# Finding a target Debye temperature among crystals of four elements

This part of the data set asks which of 9 crystals of four elements has a Debye temperature of 336 K, within 6 K. The Debye temperature is calculated for one candidate at a time with MACE-MPA-0 in MACE 0.3.16.

For every candidate, the mean atomic mass is already known. It is given in the following table.

```
candidate    structure  mean atomic mass (u)
EuHfSO2         P4/mmm                  78.9
SrAu2SnO4        P-3m1                  83.0
Hf2CoPd3Si4       C222                  84.8
ScNb2InO8           P2                  39.5
Ba2RuPbO6         C2/m                  67.9
BaCaNb2O6       P4/mmm                  45.9
MnCdCoSi          P4mm                  63.6
LaLu3Y2O9           Cm                  65.7
AlGaB2O6           R-3                  21.4
```

Among crystals of four elements, earlier results suggest that the Debye temperature mostly falls as the mean atomic mass rises. The search uses this to choose the next candidate. For the first candidate, AlGaB2O6, the calculation gives 836 K. The last result is too high, so a crystal with a higher mean atomic mass is next: SrAu2SnO4, whose mean atomic mass is 83.0 u. It gives 195 K. A linear estimate from the last two results places the target near a mean atomic mass of 69.4 u. The closest remaining candidate is Ba2RuPbO6, at 67.9 u. It gives 337 K. This is the crystal that was looked for, found after three runs.